The question is which biaxial strain in the (11-20) plane brings the mean nearest-neighbour distance of Si3N4 (P31c) to 1.750 Å, within 0.001 Å. It is answered by PBE calculations carried out with VASP 6.6.1. Runs are available at 0, +0.8, +1.6 and +2.4 % and at no intermediate or further settings.

A first run at 0 % results in 1.739 Å.

So far the result is too low. From physics, stretching a crystal usually moves its atoms apart. Accordingly, +1.6 % was run next, and it gave 1.750 Å. At +1.6 %, the result of 1.750 Å meets the target of 1.750 Å. In total two runs were needed.